Finding the biaxial strain in the (001) plane that gives TaNbN2 (Imm2) a chosen mean nearest-neighbour distance

Which biaxial strain in the (001) plane gives TaNbN2 (Imm2) a mean nearest-neighbour distance of 2.259 Å? A result within 0.004 Å counts as a hit. Runs are made with PET-MAD-S 1.6 in UPET. Settings in between cannot be run. The allowed settings are -3, -1.5, 0, +1.5 and +3 %.

At 0 %, the first run gives 2.219 Å. Our value is too low. It is known that stretching a crystal usually moves its atoms apart. This points to +3 % as the next setting. With +3 %, the value is 2.257 Å. The tolerance is met. The search took two runs in total.